**Selecting from crystals that contain manganese by formation energy**

The formation energy should be -0.6189 eV/atom, within 0.0800 eV/atom. Candidates: 14 crystals that contain manganese, calculated in turn with PBEsol in the unnamed code.

Already available for all candidates is the mean atomic mass:

<table>
<tr><th>candidate</th><th>structure</th><th>mean atomic mass (u)</th></tr>
<tr><td>MnFe2Pd8Pt</td><td>Pmm2</td><td>101.09</td></tr>
<tr><td>Mn3Cd2Re3Ge4</td><td>Cmmm</td><td>103.23</td></tr>
<tr><td>Y2Mn2AlSb</td><td>Amm2</td><td>72.74</td></tr>
<tr><td>YV3Mn3Ge6</td><td>P6mm</td><td>64.79</td></tr>
<tr><td>MnFe4Co3</td><td>Im-3m</td><td>56.89</td></tr>
<tr><td>Mn7Co</td><td>Cmmm</td><td>55.44</td></tr>
<tr><td>MnCo5Ni2</td><td>I4/mmm</td><td>58.37</td></tr>
<tr><td>MnSi2</td><td>I4/mcm</td><td>37.04</td></tr>
<tr><td>MnFe2Ni5</td><td>C222</td><td>57.51</td></tr>
<tr><td>MnCoB2</td><td>Pmc2_1</td><td>33.87</td></tr>
<tr><td>MnFe4Ni5</td><td>P2/m</td><td>57.18</td></tr>
<tr><td>HfMn3Fe3Si6</td><td>P2</td><td>52.26</td></tr>
<tr><td>SrMnTeO6</td><td>P312</td><td>40.68</td></tr>
<tr><td>Y2MnCrO6</td><td>P-6m2</td><td>38.07</td></tr>
</table>

The choice of candidates follows a trend seen earlier for crystals that contain manganese. Those with a higher mean atomic mass mostly have a higher formation energy.

The search starts at MnCo5Ni2, which gives a formation energy of 0.0236 eV/atom. Above target. Next is SrMnTeO6, with a lower mean atomic mass of 40.68 u: -1.8918 eV/atom. A linear estimate puts the target at a mean atomic mass of about 52.44 u. HfMn3Fe3Si6 comes nearest with 52.26 u and yields -0.5849 eV/atom. This crystal is the one that was looked for, and the search ends.